Tuning the mean nearest-neighbour distance of GaInSeS (P3m1) by pressure

Target: a mean nearest-neighbour distance of 2.4826 Å for GaInSeS (P3m1), within 0.0020 Å. The setting varied is pressure, and the mean nearest-neighbour distance is calculated with PET-OMat-S+D3(BJ) using UPET 0.3.1. Runs are available only at 0, 1, 2, 3 and 4 GPa.

First, at 0 GPa: 2.5120 Å. At this stage the value is too high. Given that pressure usually brings the atoms closer together, 2 GPa is the setting to try. It returns 2.4913 Å. A straight line through the last two runs reaches the target at about 2.8 GPa. The nearest available setting is 3 GPa, which gives 2.4818 Å. This lies within tolerance of the target of 2.4826 Å, and the search ends after three runs.